Among 13 crystals that contain indium, one with a maximum zone-centre phonon frequency without LO shift within 20 cm⁻¹ of 714 cm⁻¹ is sought. Calculations are performed with SevenNet-0 in SevenNet for a single candidate at a time. The bulk modulus of each candidate is known from earlier calculations and is listed below.

| candidate | structure | bulk modulus (GPa) |
|---|---|---|
| ScInCdO4 | R3m | 134.7 |
| ScAlGaInSe6 | Cm | 35.1 |
| YAl3In2N6 | Cm | 147.5 |
| InCu4Au | F-43m | 121.7 |
| GaIn2As2P | P3m1 | 49.9 |
| Ca3InO | Pm-3m | 51.5 |
| ZnInNiSb | P3m1 | 67.8 |
| AlGaIn2Se6 | Cm | 43.2 |
| In2PTe | R-3m | 45.6 |
| ScAl2InO6 | P-3m1 | 186.5 |
| Zr3AlIn2 | P4/mmm | 96.4 |
| AlIn5Sb6 | Cm | 39.2 |
| GaIn2Sb3 | Imm2 | 37.3 |

Since earlier results for crystals that contain indium show a higher maximum zone-centre phonon frequency without LO shift mostly where the bulk modulus is higher, the candidates are chosen with this in view.

The search begins with In2PTe, which gives 119 cm⁻¹. This is too low, so a crystal with a higher bulk modulus is taken next. The choice is ScAl2InO6, with a bulk modulus of 186.5 GPa, and it gives 763 cm⁻¹. This is too high, so a crystal with a lower bulk modulus is taken next. The choice is YAl3In2N6, with a bulk modulus of 147.5 GPa, and it gives 714 cm⁻¹. Accordingly, this is the crystal sought, and the search is concluded.